Finding a crystal with a given mean nearest-neighbour distance among crystals that contain tin

We have 10 crystals that contain tin. We want one with a mean nearest-neighbour distance of 1.9228 Å, give or take 0.0400 Å. Each candidate is calculated separately with PET-OMAD-S in UPET. Before starting, look at the mean atomic mass. The table gives it for all candidates.

```
candidate    structure  mean atomic mass (u)
Sn5Te4Se          C2/m                118.29
Sn3Pb3Te5S        Pmmm                137.32
Si3GeSn3            Cm                 73.29
GeSnO4            P2/c                 42.56
Hf2Sn2Pb3C3        R3m                125.20
Ba2TiSnO6        Fm-3m                 53.72
Ag7Au2Sn3         Amm2                125.43
Ge3SnSe4            Cm                 81.56
MgSnPbSe3         P3m1                 97.85
HfSnS4           I-4m2                 70.91
```

We can use earlier results for crystals that contain tin. In these, a higher mean atomic mass usually comes with a larger mean nearest-neighbour distance. So the mean atomic mass helps us choose.

The first candidate is MgSnPbSe3. Its mean nearest-neighbour distance comes out as 2.8748 Å. The target is lower than this. We move to a crystal with a lower mean atomic mass. That is GeSnO4, at 42.56 u. The result is 1.9109 Å. That is a match. The crystal meets the target of 1.9228 Å, and the search ends after two runs.